At which biaxial strain in the (0001) plane does the Young's modulus of InAlN2 (R3m) come to 192.53 GPa, within 0.80 GPa? This was determined from PBEsol calculations in Quantum ESPRESSO 7.5. Within this study, runs can be made at -3, -1.5, 0, +1.5 and +3 % and at no other setting.

At +3 %, the initial calculation yields 185.51 GPa. 0 % was tried next, because the first run, made at the end of the range of settings, gave a value that was too low and left candidates on one side only. It gave 194.92 GPa.

The runs at 0 % and +3 % bracket the target. An intermediate run at +1.5 % gives 191.00 GPa. Between the adjacent settings 0 % and +1.5 % the result passes through the target of 192.53 GPa, yet neither falls within the tolerance. +1.5 % gives the nearest value, 191.00 GPa. Interpolating linearly, the target would be met at about +0.9 %.

All calculations from this search appear in the following table, in the order in which they were run.

```
strain (%)	Young's modulus (GPa)
3	185.51
0	194.92
1.5	191.00
```